I wanted the biaxial strain in the (001) plane at which TaNbO5 (Pmn2_1) has a volume per atom of 14.48 Å³, to within 0.02 Å³. To find it, I ran PBE in VASP 6.6.1. I have 0, +0.8, +1.6 and +2.4 % to choose from when setting up runs, and nothing in between.

The first run, at 0 %, gives 14.22 Å³. The result so far is too low. Since stretching a crystal usually gives it more volume, I moved to +0.8 %, which gives 14.35 Å³. A straight line through the last two runs reaches the target at about +1.60 %. The nearest setting available is +1.6 %, which gives 14.49 Å³. The target of 14.48 Å³ is met within the tolerance, and the search stops.